The task is to identify which of 12 crystals that contain aluminium reaches a mean nearest-neighbour distance of 2.765 Å within 0.030 Å. Calculations with PBEsol in the unnamed plane-wave code treat one candidate at a time. Each candidate's mean atomic mass is known in advance and appears in the following table.

```
candidate       structure  mean atomic mass (u)
Al2CS                 R3m                 24.51
NaAlS2              I-42d                 28.52
AlIn2As2P            Imm2                 72.91
TiAl2Pt            Pmc2_1                 74.23
Al3CoRhRu            Amm2                 57.31
Al3Ag              I4/mmm                 47.20
AlRuBi2O6          P4/mmm                 64.20
Al2Ga4P3N3           P3m1                 38.98
AlGa3In2N6             P1                 45.82
Al3Ni2Ru            P-3m1                 49.90
Al2Ga4In2As5N3         Pm                 61.20
Nb3Al                Immm                 76.43
```

Within crystals that contain aluminium, earlier results link a higher mean atomic mass to a larger mean nearest-neighbour distance in most cases. The candidates are chosen accordingly.

For AlGa3In2N6, the first candidate, the calculation gives 1.960 Å. Too low a value calls for a higher mean atomic mass, so Nb3Al (76.43 u) follows. It gives 2.763 Å. This crystal fulfils the condition, which concludes the search.